## Searching crystals with the rock-salt structure for a chosen minimum direct gap

In this example we search among 10 crystals with the rock-salt structure. The goal is a minimum direct gap of 9.07 eV, within 0.20 eV. We run LDA (VWN) calculations in FLEUR MaX-R8.1, one candidate after another. The crystal structures were relaxed before these calculations. This was done with another method, r2SCAN.

Before starting, look at the mean atomic mass. The table gives it for all candidates.

```json
[
  {"candidate": "PbTe", "mean atomic mass (u)": 167},
  {"candidate": "MgO", "mean atomic mass (u)": 20},
  {"candidate": "PbSe", "mean atomic mass (u)": 143},
  {"candidate": "AlN", "mean atomic mass (u)": 20},
  {"candidate": "GeTe", "mean atomic mass (u)": 100},
  {"candidate": "SrO", "mean atomic mass (u)": 52},
  {"candidate": "CsI", "mean atomic mass (u)": 130},
  {"candidate": "ZnO", "mean atomic mass (u)": 41},
  {"candidate": "LiF", "mean atomic mass (u)": 13},
  {"candidate": "MgSe", "mean atomic mass (u)": 52}
]
```

The mean atomic mass is a good guide here. For crystals with the rock-salt structure, earlier results show that a higher mean atomic mass mostly means a smaller minimum direct gap. We choose candidates with this in mind.

Let us begin with GeTe. Its minimum direct gap is 0.35 eV.

This result is too low. So we pick a crystal with a lower mean atomic mass. We choose LiF, whose mean atomic mass is 13 u. It gives 9.08 eV.

That is a match. The crystal meets the target of 9.07 eV, and the search ends after two runs.